Using HSE06@PBE in GPAW, I searched for the biaxial strain in the (10-10) plane at which the calculated minimum direct gap of K5AuAs2 (P6_3/mmc) equals 1.005 eV to within 0.008 eV. For the geometries, I used structures relaxed beforehand with a different method, PBEsol. Calculations can be carried out only at the following settings: -0.8, 0, +0.8 and +1.6 %.

I began at 0 % and obtained 1.065 eV. The result is too high, but one point cannot show the direction of change, so I added a run at +1.6 %. This gave 0.953 eV. From a linear estimate through the last two points, the target should lie at roughly +0.86 %. I chose +0.8 % as the nearest available setting, which gave 1.009 eV. This meets the target: at +0.8 % the value is 1.009 eV, reached after three runs.